**Finding the biaxial strain in the (0001) plane that gives CdSnSb2 (R3m) a target mean nearest-neighbour distance**

The mean nearest-neighbour distance of CdSnSb2 (R3m) should come to 2.752 Å, within 0.002 Å. Runs with PBEsol in VASP search for the biaxial strain in the (0001) plane that gives it. The only available settings are -4.5, -3, -1.5 and 0 %.

A first run at 0 % yields 2.783 Å. The value so far is too high. Since stretching a crystal usually moves its atoms apart, the next run uses -3 %, which gives 2.756 Å. The last step moved toward the target but fell short, so the next run is at -4.5 %, further on. It gives 2.746 Å. Between the neighbouring settings -4.5 % and -3 % the result crosses the target 2.752 Å, yet both miss the tolerance. -3 % is the closest, at 2.756 Å, and a straight line between the two results meets the target at roughly -3.6 %.